Here we search 10 crystals that contain gallium for one whose band gap comes to 1.08 eV within 0.10 eV. Calculations with HSE06 in VASP are run for one candidate at a time.

To guide the search, we can use the mean atomic mass of each candidate, which is already known and given in the table.

| candidate | mean atomic mass (u) |
|---|---|
| AlGaAg2O4 (P-6m2) | 47.06 |
| GaAs (rock salt) | 72.32 |
| AlGaAg2S4 (I-4) | 55.09 |
| GaInCuAgSe4 (I-4) | 83.98 |
| GaCdSbTe (R3m) | 107.87 |
| AlGaO3 (R3c) | 28.94 |
| GaAg2BiS4 (I-42m) | 77.84 |
| Ga2AsP (P2_1/m) | 61.34 |
| GaBiO3 (Pcca) | 65.34 |
| ZnBeGaCuS4 (I-4) | 41.99 |

For crystals that contain gallium, earlier results show that the mean atomic mass and the band gap mostly move in opposite directions, so that a higher mean atomic mass goes with a smaller band gap. We used this trend to pick the next candidate.

1. First we calculate AlGaAg2O4, which gives 2.38 eV.
2. Since we are above the target, we look for a higher mean atomic mass. For GaBiO3 it is 65.34 u, and the result is 3.17 eV.
3. The result for GaBiO3 moved away from the target, against the rule of thumb. So the mean atomic mass is not all that counts, and we continue the search. Since we are above the target, we look for a higher mean atomic mass. For GaInCuAgSe4 it is 83.98 u, and the result is 1.07 eV.

So this is the crystal that was sought, and the search ends at this point.